Among 16 crystals that contain oxygen, the crystal with a volume per atom of 16.105 Å³, within 0.500 Å³, was searched for by calculating candidates individually with AM05 in Quantum ESPRESSO. The mean atomic mass of every candidate is known in advance and is given in the following table.

| candidate | structure | mean atomic mass (u) |
|---|---|---|
| HgO | rock salt | 108.29 |
| Li8SO3 | Pm-3m | 11.30 |
| MgOsO3 | R-3c | 52.51 |
| SrZrAl2O6 | P4/mmm | 32.88 |
| SrO | P6_3/mmc | 51.81 |
| LiCoO2 | R-3m | 24.47 |
| Ba2HfTiO6 | Fm-3m | 59.70 |
| LiMgOs2O6 | R32 | 50.77 |
| AlGaIn2O6 | P-6m2 | 42.23 |
| ZrTiO4 | F-43m | 33.85 |
| SrPbO3 | Imma | 68.56 |
| WO2 | P4_2/mnm | 71.95 |
| TiO2 | fluorite | 26.62 |
| LaYO3 | P3m1 | 55.16 |
| BaPbO3 | Imma | 78.51 |
| SrO | zinc blende | 51.81 |

For crystals that contain oxygen, previous calculations indicate that those with a higher mean atomic mass mostly also have a larger volume per atom, and the next candidate was chosen on this basis. We began with MgOsO3, for which the volume per atom was calculated to be 10.295 Å³. Since the value was too low, BaPbO3 was calculated next, its mean atomic mass of 78.51 u being higher. The result was 15.856 Å³. This crystal thus satisfies the target of 16.105 Å³ and concludes the search.